The question was which of 10 crystals that contain lutetium had an elastic constant C13 of 56 GPa, within 4 GPa. We calculated the elastic constant C13 one candidate at a time, with MACE-MPA-0 in MACE 0.3.16.

The table below gave the volume per atom for every candidate, taken from earlier calculations.

```
candidate  structure  volume per atom (Å³)
LuMgNO        P4/mmm                11.829
NaLuBiI       P4/mmm                31.578
LuAl3O6           R3                 9.752
Lu3Sb2S        P-3m1                25.146
LuMg2       P6_3/mmc                25.363
LuInCu2O4      P-3m1                14.626
LuSiO           R-3m                16.144
LuCo2SiGe       I4mm                14.856
LuTaO4      I4_1/amd                14.357
Lu2Se2S        P-6m2                28.492
```

For crystals that contain lutetium, earlier results suggested that when the volume per atom was larger, the elastic constant C13 was mostly lower. That steered the choice. We picked Lu2Se2S to start with, and it came out at 6 GPa. The value was too low. Next came LuCo2SiGe, a crystal with a smaller volume per atom (14.856 Å³), and it gave 113 GPa. Since the result was above the target, we moved to a larger volume per atom and took LuMg2 (25.363 Å³), which gave 28 GPa. That was too low, so the next crystal had a smaller volume per atom. It was LuSiO, with 16.144 Å³, and it gave 82 GPa. It was too high, so we went for a crystal with a larger volume per atom. That was Lu3Sb2S, at 25.146 Å³, and it came out at 55 GPa. So this was the crystal we had been looking for.